### Choosing the strain along [001] under uniaxial stress for a wanted uniaxial stress of BaAl4 (I4/mmm)

Target: a uniaxial stress of 0.62 GPa for BaAl4 (I4/mmm), within 0.10 GPa. The strain along [001] under uniaxial stress is varied in PBEsol runs with VASP 6.6.1. Settings are limited to -1.5, -0.75, +0.75 and +1.5 %.

The first run, at -1.5 %, gives -1.40 GPa. More stretching needs more tensile stress. With the current value too low, the next setting is +0.75 %, which yields 0.68 GPa. That is close enough to the target of 0.62 GPa, and the search stops after two runs. Exactly 0.62 GPa would lie at about +0.685 %, interpolated between runs.